For Hg5TeS4 (I-4m2), we look for the biaxial strain in the (100) plane that gives a density of 7.35 g/cm³ within 0.01 g/cm³. Each run is a calculation with r2SCAN in VASP. Only the settings 0, +1, +2 and +3 % can be used in the calculations.

We begin at 0 % and obtain 7.49 g/cm³. Because the current value is too high and stretching a crystal usually lowers its density, the setting is moved accordingly. The run at +2 % gives 7.35 g/cm³. With this value the target of 7.35 g/cm³ is met within the tolerance, and the search is finished.